The task is to find which of 10 crystals that contain aluminium reaches a Young's modulus of 93.50 GPa ±9.00 GPa. Candidates are run one by one with r2SCAN in VASP 6.6.1. Previous calculations provide the formation energy for each candidate, listed below.

```json
[
  {"candidate": "AlGa2In3Sb6 (P31m)", "formation energy (eV/atom)": -0.21},
  {"candidate": "Al4Cu2AsPSe4 (C222)", "formation energy (eV/atom)": -0.73},
  {"candidate": "Sc3AlN4 (C2/m)", "formation energy (eV/atom)": -1.93},
  {"candidate": "InAlSb2 (R3m)", "formation energy (eV/atom)": -0.23},
  {"candidate": "Al2SbAs (P3m1)", "formation energy (eV/atom)": -0.39},
  {"candidate": "AlGaAsP (I2_12_12_1)", "formation energy (eV/atom)": -0.58},
  {"candidate": "Al4GaIr5 (P4/mmm)", "formation energy (eV/atom)": -0.94},
  {"candidate": "AlGa2InSb4 (Cm)", "formation energy (eV/atom)": -0.23},
  {"candidate": "AlAuTe2 (I-42d)", "formation energy (eV/atom)": -0.35},
  {"candidate": "AlCd2CuSe4 (I-4)", "formation energy (eV/atom)": -0.75}
]
```

Among crystals that contain aluminium, those with a higher formation energy have mostly had a lower Young's modulus in earlier results. That guides which candidate to try. Starting with AlAuTe2: 55.71 GPa. Fell short. Next, AlGaAsP, whose formation energy is lower at −0.58 eV/atom, gives 126.04 GPa. A straight line through the last two results puts the target at a formation energy of about −0.47 eV/atom. Closest among those left is Al2SbAs (−0.39 eV/atom), which gives 92.24 GPa. That is the one, so no further candidates need to be checked.